This search looks for the biaxial strain in the (001) plane at which the density of Pd2SiGe (Pmn2_1) equals 8.65 g/cm³, to within 0.01 g/cm³. All runs are done with LDA in VASP. Runs can only be done at -0.75, 0, +0.75 and +1.5 %.

The first setting is -0.75 %, and it gives 8.77 g/cm³.

The current result is too high, and stretching a crystal usually lowers its density. The search therefore continues with 0 %, which gives 8.71 g/cm³.

By a linear estimate from the last two runs, the target lies at about +0.75 %. The next run uses the nearest setting, +0.75 %, and gives 8.65 g/cm³.

That lies within the tolerance around the target of 8.65 g/cm³. The search stops here.